Finding the pressure that gives TaVO5 (Pm) a wanted band gap

Using HSE06 in VASP 6.6.1, the band gap of TaVO5 (Pm) is calculated at several values of the pressure until it comes to 2.19 eV, within 0.01 eV. Structural relaxation was done first, with r2SCAN, and the calculations here were run on the resulting structures. The calculations are limited to 0, 1.5, 3 and 4.5 GPa, and no other settings are possible.

Run 1 is at 4.5 GPa. It gives 2.24 eV. Next run: 3 GPa, which gives 2.23 eV. It was chosen because the first run used a setting at one end of the range and gave too high a value, so all remaining candidates lie on one side.

The value came closer but is still short of the target, so we continue to 1.5 GPa and get 2.19 eV. That is within tolerance: 1.5 GPa gives 2.19 eV, after three runs in all.